For Na2WO4 (spinel), the pressure required for a band gap of 5.295 eV within 0.030 eV is located by successive PBEsol runs in CP2K 2026.2. All structures had been relaxed with PBE prior to these calculations. Calculations are available only at the following settings: 0, 5, 10 and 20 GPa.

Starting at 5 GPa, the calculation returns 4.964 eV.

This is below the target. A second run at 20 GPa establishes the direction and gives 5.293 eV. The target of 5.295 eV is thus reached within tolerance after two runs.